**Matching a target lattice thermal conductivity at 300 K within crystals that contain magnesium**

Sought is a crystal among 13 crystals that contain magnesium whose lattice thermal conductivity at 300 K lies within 0.6 W/(m K) of 3.3 W/(m K). Calculations use PBEsol in the unnamed plane-wave code, one candidate after another. From earlier calculations, the candidates have the Debye temperatures shown in the table.

```
candidate    structure  elastic Debye temperature (K)
Mg2CdSeS2       Cmc2_1                            253
Mg3ZnGe2O8        R-3m                            667
MgZn3Te2Se2       P3m1                            226
MgGaInO4          Imma                            510
MgCd5Te4Se2       P3m1                            165
Mg3ZnSi2O8        R-3m                            807
MgHfO3             R3c                            520
MgHgTe2           P3m1                            148
MgPb2SeS2        P-3m1                            246
Mg3Zn3Se2S4       P3m1                            300
MgAg2SnS4        I-42m                            219
MgCd4Te3Se2        R3m                            172
MgCdSeS           Pmm2                            228
```

For crystals that contain magnesium, earlier results suggest that a higher Debye temperature mostly comes with a higher lattice thermal conductivity at 300 K. The candidates are picked with this in mind. The first candidate is Mg3Zn3Se2S4, with a lattice thermal conductivity at 300 K of 9.9 W/(m K). Too high. Next is MgHgTe2, chosen for its lower Debye temperature of 148 K, and it gives 2.0 W/(m K). By a linear estimate from the last two results, the target lies at a Debye temperature near 173 K. Closest among the rest is MgCd4Te3Se2, at 172 K, which gives 3.6 W/(m K). Match found. The search is complete after three runs.